**Tuning the birefringence of NaH (rock salt) by varying the biaxial strain in the (001) plane**

The question is at which biaxial strain in the (001) plane the birefringence of NaH (rock salt) reaches 0.000, within 0.001. I answered it with PBEsol calculations in Quantum ESPRESSO. We can run the calculations at -2.25, -1.5, -0.75 and 0 % and at no other setting.

A first calculation at -1.5 % returns 0.014.

That is too high, and one run does not show which way to go, so the second run is at 0 %. It gives 0.000.

With this result inside the tolerance, the search is complete after two runs.